Question: which of 12 crystals of four elements has a minimum direct gap of 1.8 eV, within 0.1 eV? The minimum direct gap is calculated with rev-vdW-DF2 in CP2K 2026.2, one candidate at a time. Before these calculations, the structures were relaxed with r2SCAN.

The mean atomic mass of each candidate is already known:

```
candidate	structure	mean atomic mass (u)
Zn5TeSeS3	Imm2	63.0
Ba2ZrHfO6	Fm-3m	64.0
Cs2PdPt2Se4	Fmmm	119.8
KLiSn4Cl10	I422	54.7
Ba2ZrSnO6	Fm-3m	58.1
Ba2ScNbO6	P4/mmm	50.9
Sr2ZrTiO6	I4/m	41.0
AlInTl2Se4	I-42m	108.3
LaHfNO2	Pmma	72.7
Cd5TeSeS3	Imm2	86.5
ZrTiSn2O6	Pmm2	47.3
Y4Ti3SnO14	R-3m	38.3
```

In crystals of four elements, the minimum direct gap is mostly smaller where the mean atomic mass is higher. Earlier results show this, and we use it to choose.

For Zn5TeSeS3, the first candidate, the calculation gives 1.0 eV. Since the result is too low, the next candidate has a lower mean atomic mass. This is ZrTiSn2O6, with 47.3 u. Its result: 1.5 eV. Too low. Next comes a crystal with a lower mean atomic mass, Sr2ZrTiO6 (41.0 u). Result: 2.6 eV. After three runs, no crystal was found. The wanted crystal should have a mean atomic mass from 41.0 u to 47.3 u. This follows from the results and from the rule that guided the search. None of the remaining candidates falls in that window. The nearest value came from ZrTiSn2O6: 1.5 eV.